## Finding the biaxial strain in the (001) plane that gives HfO2 (P2_1/c) a chosen minimum direct gap

Which biaxial strain in the (001) plane gives HfO2 (P2_1/c) a minimum direct gap of 5.907 eV? A deviation of up to 0.010 eV is accepted. The minimum direct gap is calculated with HSE06@PBE in GPAW. All crystal structures had been relaxed with PBEsol before these calculations. Only -3, -1.5, 0, +1.5 and +3 % are open to calculation.

A first calculation at 0 % gives 5.948 eV. This is too high. With a single run the direction is unknown, so we test +1.5 % and get 5.901 eV. This is within the tolerance. The search ends.